**Finding the strain along [1-100] under uniaxial stress at which WMoSe2S2 (P-6m2) reaches a target volume per atom**

At which strain along [1-100] under uniaxial stress does the volume per atom of WMoSe2S2 (P-6m2) reach 18.116 Å³, within 0.010 Å³? We answer this with GFN1-xTB calculations in tblite. The choice is limited to -0.75, 0, +0.75 and +1.5 %. A run at a setting in between is not possible.

At 0 %, the first run gives 18.208 Å³. From physics we know that stretching a crystal usually gives it more volume. The current value is too high, so we move to -0.75 %. The result is 18.115 Å³. The result lies within the tolerance of the target value. We stop.